We have 10 crystals that contain gallium and want the one whose elastic constant C11 is 86.5 GPa, give or take 7.0 GPa. Using MACE-MPA-0 in MACE, we compute the elastic constant C11 candidate by candidate. Earlier calculations give us the formation energy of every candidate, listed below.

```
candidate	formation energy (eV/atom)
Ga7SbAs3N3 (R3m)	-0.08
ScAlGaInS6 (R3)	-0.94
AlGa4In3As8 (R3m)	-0.30
MnGaAgPt (F-43m)	-0.25
Zn3GaAu3Sb (R3m)	-0.06
Ga6As3P2N (P3m1)	-0.26
Sc2AlGa3P5N (P31m)	-0.52
ScGa3B4O12 (R32)	-2.47
AlGaIn2Sb4 (P-4m2)	-0.13
AlGa4N5 (I-4)	-0.71
```

Earlier results give a guide for crystals that contain gallium: when the formation energy is higher, the elastic constant C11 is mostly lower.

We begin with AlGa4N5, which gives 263.2 GPa. Above the target, so we choose Ga7SbAs3N3, whose formation energy of -0.08 eV/atom is higher, and obtain 89.7 GPa. That is within the tolerance, so the search is over.